The aim is to find, among 14 crystals that contain zirconium, one with a density of states near the Fermi level of 0.42 states/eV per atom to within 0.02 states/eV per atom. I compute the density of states near the Fermi level for one candidate at a time using r2SCAN in GPAW. The geometries come from an earlier relaxation with PBEsol, not from the method used for the properties.

The following table lists the mean atomic mass of all candidates, which is known beforehand.

| candidate | mean atomic mass (u) |
|---|---|
| Zr3TiSi4 (Pm) | 54.2 |
| ZrTiSe4 (I-4m2) | 75.8 |
| ZrHfSi2Ge2 (C2) | 78.5 |
| ZrHf (WC type) | 134.9 |
| ZrCuSiP (P4/nmm) | 53.5 |
| ZrHfTa2Si4 (Pmmm) | 93.0 |
| ZrCu2Bi2 (P-3m1) | 127.3 |
| ZrGeN2 (P4/mmm) | 48.0 |
| ZrAl2Cu (P4/nmm) | 52.2 |
| ZrAs (P6_3/mmc) | 83.1 |
| ZrTaGe2 (Pmm2) | 104.4 |
| ZrTiSi2 (Pmn2_1) | 48.8 |
| ZrTiN2 (P-6m2) | 41.8 |
| ZrAlPd2 (Heusler) | 82.8 |

Among crystals that contain zirconium, a higher mean atomic mass has mostly gone with a higher density of states near the Fermi level in earlier results, and I rely on this to choose among the candidates.

I start with ZrHf, whose density of states near the Fermi level comes out as 0.74 states/eV per atom.

Since the value is too high, the next candidate should have a lower mean atomic mass. I take ZrHfSi2Ge2 (78.5 u), which yields 0.29 states/eV per atom.

The last two results, joined by a straight line, place the target at a mean atomic mass of roughly 94.8 u. I take ZrHfTa2Si4, whose mean atomic mass of 93.0 u is closest, and obtain 0.41 states/eV per atom.

This crystal matches the target of 0.42 states/eV per atom within the tolerance, so it is the one I was looking for. The search took three runs.